### The share of Cl replaced by I at which LiCl (rock salt) reaches a given density

We seek the share of Cl replaced by I at which LiCl (rock salt) has a density of 2.049 g/cm³, to within 0.100 g/cm³, and determine it with PBE calculations in VASP 6.6.1. For this question the available settings are 0, 25, 50, 75 and 100 %, and the answer must be drawn from among them.

We begin at 100 % and obtain 4.080 g/cm³. A value that is too high at the very edge of the range leaves only one side to search. Of the settings on that side, 75 % comes next. It gives 3.673 g/cm³. The step was in the right direction but too short. A run further on, at 50 %, gives 3.225 g/cm³. We moved the right way, though not far enough, and so continue to 25 %, which yields 2.708 g/cm³. The last step went the right way but not far enough, so the next run is made further on, at 0 %. It gives 2.068 g/cm³. That is within the tolerance, and the search stops here.

The following table summarizes the runs just described, listed in the order in which they were made.

```
share replaced (%)  density (g/cm³)
100                           4.080
75                            3.673
50                            3.225
25                            2.708
0                             2.068
```